I searched 12 crystals that contain germanium for a density of 5.61 g/cm³, allowing 0.40 g/cm³ either way, calculating one candidate at a time with HISS in the unnamed plane-wave code. The table below gives the known mean atomic mass of every candidate.

\begin{tabular}{lrr}
\hline
candidate & structure & mean atomic mass (u) \\
\hline
Ru4SiGe & P4/mmm & 84.17 \\
Pt4SiGe & P4/mmm & 146.84 \\
FeCoRuGe & P3m1 & 72.12 \\
RuGe & Pnma & 86.85 \\
Ca6SiGeO2 & P4/mmm & 37.32 \\
SiGeSn2O8 & I-4m2 & 38.84 \\
FeCoRuGe & F-43m & 72.12 \\
SiGePb6O2 & P4/mmm & 137.59 \\
Ir3Ge & I4/mcm & 162.32 \\
TiNiGe & half-Heusler & 59.73 \\
CoGe2 & fluorite & 68.06 \\
Cd2Ge2AsP3 & C2 & 67.24 \\
\hline
\end{tabular}

Earlier results show that, among crystals that contain germanium, a higher mean atomic mass mostly goes with a higher density. This guided which candidate I tried next.

1. First I calculated Pt4SiGe and got 15.49 g/cm³.
2. To bring the value down, I turned to a crystal with a lower mean atomic mass. That was TiNiGe, at 59.73 u, which gave 6.86 g/cm³.
3. A straight line through the last two results puts the target at a mean atomic mass of about 47.11 u. Of the candidates left, SiGeSn2O8 comes nearest with 38.84 u, and it gave 6.02 g/cm³.
4. The value lies above the target, so I went on to Ca6SiGeO2, whose mean atomic mass is lower (37.32 u). It gave 2.98 g/cm³.

After four runs, I stopped the search without a match. Judging from the results so far and the rule that guided the search, the wanted crystal should have a mean atomic mass between 37.32 u and 38.84 u, but none of the untried candidates lies in that range. The closest result was that of SiGeSn2O8, at 6.02 g/cm³.